## The minimum direct gap of ZrSi3O8 (P3) as a function of strain along [0001] under uniaxial stress

To determine the strain along [0001] under uniaxial stress that gives ZrSi3O8 (P3) a minimum direct gap of 5.561 eV (within 0.010 eV), I performed calculations with r2SCAN in GPAW 26.7.0. Calculations are available only at the following settings: -0.8, 0, +0.8 and +1.6 %.

At 0 %, the starting point, the result is 5.694 eV. That is too high, but from one point alone I cannot tell which direction lowers it. I therefore tried +1.6 % and obtained 5.560 eV. This meets the target of 5.561 eV: at +1.6 %, the value is 5.560 eV. The search took two runs.